Selecting from crystals that contain germanium on the basis of minimum direct gap

From a pool of 15 crystals that contain germanium, one candidate at a time is calculated with LDA in SIESTA 5.4.2, with the goal of finding a minimum direct gap of 4.9 eV to within 0.2 eV. The candidates are listed below together with their mean nearest-neighbour distance, as obtained in earlier calculations.

<table>
<tr><th>candidate</th><th>structure</th><th>mean nearest-neighbour distance (Å)</th></tr>
<tr><td>ZnGe2SnN4</td><td>Cm</td><td>1.90</td></tr>
<tr><td>KGaGeO4</td><td>P6_3</td><td>1.92</td></tr>
<tr><td>MgGeTeSe</td><td>P-6m2</td><td>2.64</td></tr>
<tr><td>AlGe2SbS5</td><td>P3m1</td><td>2.57</td></tr>
<tr><td>GeTe</td><td>rock salt</td><td>2.96</td></tr>
<tr><td>MgZnGe2O6</td><td>R3</td><td>1.90</td></tr>
<tr><td>Zr2SiGeO8</td><td>I-4</td><td>1.79</td></tr>
<tr><td>GeSnTe2</td><td>R-3m</td><td>3.02</td></tr>
<tr><td>GeSnO4</td><td>I4_1/a</td><td>1.85</td></tr>
<tr><td>Zr2SiGeO8</td><td>P-4m2</td><td>1.72</td></tr>
<tr><td>GePbC2</td><td>P-4m2</td><td>2.07</td></tr>
<tr><td>Sc4GeTe7</td><td>P-3m1</td><td>2.85</td></tr>
<tr><td>GeBi4Te7</td><td>P-3m1</td><td>3.05</td></tr>
<tr><td>BaGeCO</td><td>P3m1</td><td>2.08</td></tr>
<tr><td>ZrGeO4</td><td>I4_1/a</td><td>1.84</td></tr>
</table>

For crystals that contain germanium, earlier data suggest that the minimum direct gap is mostly smaller where the mean nearest-neighbour distance is larger, which is used to direct the search.

The search starts with GeSnTe2, yielding 0.2 eV.

Since the result lies below the target, the next candidate should have a smaller mean nearest-neighbour distance. The choice is Zr2SiGeO8 (P-4m2) (1.72 Å), giving 5.0 eV.

Agreement with 4.9 eV is achieved within the tolerance, identifying this crystal as the one sought.